# Matching a target effective electron mass within crystals that contain zinc

The task is to find, among 12 crystals that contain zinc, one with an effective electron mass of 0.066 mₑ within 0.010 mₑ. Each candidate is calculated in turn with PBEsol in VASP 6.6.1.

Earlier calculations give the following values of band gap for the candidates.

| candidate | band gap (eV) |
|---|---|
| MgZnSi2N4 (Pc) | 3.50 |
| Zn3CdSe3S (R3m) | 1.09 |
| ZnCd3TeS3 (R3m) | 0.72 |
| Mg3ZnSi2O8 (Pmc2_1) | 4.13 |
| ZnCdB4H16 (Cmm2) | 3.62 |
| V2ZnCdO7 (C2/m) | 2.10 |
| Mg5Zn3TeSeS6 (Cm) | 1.29 |
| Zn2Cd2Te2SeS (P3m1) | 0.60 |
| Zn3Cd4HgTe8 (C2) | 0.59 |
| Mg2Zn3Cd3O8 (Pm) | 0.50 |
| MgZn3CdSe5 (R3m) | 0.91 |
| MgZnSiGeN4 (P1) | 2.95 |

Since earlier results for crystals that contain zinc mostly pair a larger band gap with a larger effective electron mass, this trend directs the search.

The search begins with Zn3CdSe3S, which gives 0.097 mₑ. The result lies above the target, so MgZn3CdSe5, whose band gap is smaller at 0.91 eV, is tried. It gives 0.096 mₑ. To bring the value down, Zn2Cd2Te2SeS is taken next, since its band gap is smaller (0.60 eV). The result is 0.088 mₑ. Since the value is too high, the search moves to a smaller band gap. The choice is Zn3Cd4HgTe8 (0.59 eV), which gives 0.050 mₑ. Based on the results so far and the search rule, the band gap of the wanted crystal should lie between 0.59 eV and 0.60 eV. None of the untried candidates has a value there, so the search stops without a result. The closest value, 0.050 mₑ, belongs to Zn3Cd4HgTe8.